Our goal is a lattice parameter a of 5.142 Å, within 0.010 Å, among 11 crystals of space group Pnc2 that contain oxygen. We compute the lattice parameter a of one candidate after another with PET-OMat-S in UPET.

Below we list the mean atomic mass of the candidates, known beforehand.

```
candidate  mean atomic mass (u)
HfTiO4                    48.39
ZrSnO4                    45.66
ScTaO4                    48.32
TiTaO4                    48.80
TaVO4                     49.31
TiSnO4                    38.43
ZrTiO4                    33.85
TaAlO4                    45.32
VWO4                      49.80
HfSnO4                    60.20
TiVO4                     27.13
```

Earlier results on crystals of space group Pnc2 that contain oxygen point to a trend: where the mean atomic mass is higher, the lattice parameter a is mostly larger. This trend guides the choice. First we calculate TaAlO4, which gives a lattice parameter a of 4.888 Å. We need a higher value, so we choose HfSnO4, with a higher mean atomic mass of 60.20 u. Its result is 5.279 Å. We need a lower value, so we choose VWO4, with a lower mean atomic mass of 49.80 u. Its result is 5.155 Å. Joining the last two results with a straight line, we expect the target near a mean atomic mass of 48.71 u. The nearest candidate left is TiTaO4, with 48.80 u. It yields 5.095 Å. Since the value lies below the target, we move to a higher mean atomic mass and take TaVO4, at 49.31 u. It yields 5.137 Å. That value matches the target, 5.142 Å, and the search ends after five runs.